A target density among crystals of space group F-43m

Using PBEsol in Quantum ESPRESSO, we calculate the density of 14 crystals of space group F-43m one at a time until one comes to 8.3 g/cm³, within 0.3 g/cm³. The mean atomic mass is already known for every candidate and is listed below.

```
candidate   mean atomic mass (u)
InBH4S                        23
BaLaCd4                      121
KAgWCl6                       60
KSrTaNbO6                     50
MnNiRhSn                      84
BaSrTiPbO6                    58
TiAl2Ru                       51
MnNiRhGe                      72
MnNiRhPb                     106
CrCdFeCo                      70
HfCoNiRu                      99
Li2GaAu                       70
BaSeO4                        47
InCdPtPb                     157
```

We choose with a rule drawn from earlier results for crystals of space group F-43m: a higher mean atomic mass mostly means a higher density.

1. The search begins with BaSrTiPbO6, which gives 7.0 g/cm³.
2. The result lies below the target. We therefore move to CrCdFeCo, with a higher mean atomic mass of 70 u, and obtain 8.5 g/cm³.

So this crystal is the answer, matching 8.3 g/cm³ closely enough.